**Matching the mean nearest-neighbour distance of GaInN2 (Cm) to a goal through the share of Ga replaced by Al**

We want to find the share of Ga replaced by Al at which GaInN2 (Cm) has a mean nearest-neighbour distance of 2.010 Å, give or take 0.002 Å. To find it, we run PBEsol calculations in VASP 6.6.1. The available settings are limited to 0, 33.3, 66.7 and 100 %.

Starting at 33.3 %, the result is 1.994 Å. The result falls short of the target, but one point alone gives no direction. A second run at 0 % yields 2.010 Å. This lies within the tolerance around the target of 2.010 Å, and the search stops after two runs.